The aim is to find the biaxial strain in the (0001) plane that brings the volume per atom of Si5Ge4Sn3 (P3m1) to 23.791 Å³ within 0.030 Å³, using PET-OMAD-S calculations performed in UPET. The available runs are restricted to the settings -1.5, -1, -0.5 and 0 %.

The search starts at 0 %, where the result is 24.172 Å³. The last value was too high. Because stretching a crystal usually gives it more volume, the search continued at -0.5 %, where the value is 23.985 Å³. From the last two runs, a linear estimate puts the target at approximately -1.02 %. The next run is therefore at -1 %, the nearest setting available, and gives 23.808 Å³. This meets the target within the tolerance, and the search is concluded.